**Which of the crystals that contain aluminium reaches a given effective hole mass**

Using revTPSS in VASP 6.6.1, we work through 8 crystals that contain aluminium, one at a time, in search of an effective hole mass of 0.97 mₑ within 0.08 mₑ. For the structures, we rely on a prior relaxation with r2SCAN. Earlier calculations give the minimum direct gap of each candidate, as the following table lists.

| candidate | structure | minimum direct gap (eV) |
|---|---|---|
| Sc3AlInN5 | Imm2 | 1.1 |
| Al3SbAs2 | I-4m2 | 1.3 |
| NbAlSiGeO8 | I-4m2 | 3.8 |
| Sc5AlInN7 | Cm | 1.1 |
| AlInCu2O4 | P2/m | 1.2 |
| TaNbAl2O8 | Cm | 4.0 |
| Sc3Zn2AlO8 | R-3m | 3.3 |
| AlIn2SbP2 | I-4m2 | 0.5 |

For crystals that contain aluminium, earlier results link a larger minimum direct gap to a mostly larger effective hole mass, and the search relies on this link. We begin with Al3SbAs2, which gives 0.23 mₑ. To bring the result up, we take a crystal with a larger minimum direct gap, namely Sc3Zn2AlO8 at 3.3 eV. Its result is 0.94 mₑ. This crystal is the one the search looks for, so it ends here.